Which of the sheets that contain oxygen has the wanted electron affinity

Which of 11 sheets that contain oxygen has an electron affinity of 5.3 eV, within 0.2 eV? The electron affinity is calculated for one candidate at a time with HSE06 in VASP 6.6.1. The crystal structures used here were relaxed beforehand with PBE+D3(BJ). Earlier calculations give the band gap for each candidate. They are listed below.

\begin{tabular}{lrr}
\hline
candidate & form & band gap (eV) \\
\hline
WMoO4 & 3 layers & 1.522 \\
SbBrO & single layer & 2.596 \\
LaIO & 2 layers & 4.669 \\
InClO & 2 layers & 3.994 \\
V2O5 & 2 layers & 3.381 \\
NaBH4O4 & single layer & 6.244 \\
Si3As2O9 & 2 layers & 6.554 \\
Hg6Si2O7 & single layer & 3.271 \\
TaVO5 & 2 layers & 3.308 \\
MgZnH4O4 & 3 layers & 4.038 \\
Ge2CO2 & 4 layers & 2.837 \\
\hline
\end{tabular}

For sheets that contain oxygen, earlier results link band gap and electron affinity. A larger band gap usually comes with a smaller electron affinity. The next candidate is chosen on this basis.

The first candidate is Hg6Si2O7. Its electron affinity comes out at 3.2 eV. This is below the target. A candidate with a smaller band gap is needed, and WMoO4 (1.522 eV) is chosen. It gives 5.4 eV. This crystal matches the target. The search ends after two runs.